Question: at which share of Ca replaced by Zn does CaTe (NiAs type) reach a mean nearest-neighbour distance of 2.8770 Å, to within 0.0080 Å? The answer comes from r2SCAN calculations run in VASP. The available runs cover 0, 33.3, 50, 83.3 and 100 %, and nothing in between or beyond.

At 33.3 %, the first result is 3.0971 Å. That is too high, and one run doesn't show which way to go, so a second run follows at 0 %. It gives 3.2073 Å.

From the last two runs, a linear estimate gives roughly 100 %. The next run is at 100 %, the nearest available, and gives 2.8721 Å. That result is within the tolerance, which ends the search.

To keep track, the runs above are listed again in the table, in the same order in which they were made.

| share replaced (%) | mean nearest-neighbour distance (Å) |
|---|---|
| 33.3 | 3.0971 |
| 0 | 3.2073 |
| 100 | 2.8721 |